The aim is to find the biaxial strain in the (0001) plane that brings the density of La2HfPbO6 (R-3) to 7.500 g/cm³, to within 0.020 g/cm³. Calculations use PET-MAD-S 1.6 in UPET. Only the settings -1.5, 0, +1.5 and +3 % are available for runs.

A first run at 0 % returns 7.814 g/cm³. It is known that stretching a crystal usually lowers its density. As the current value is too high, the search moves to +3 % and obtains 7.512 g/cm³. This lies within the tolerance of the target, so the search ends after two runs.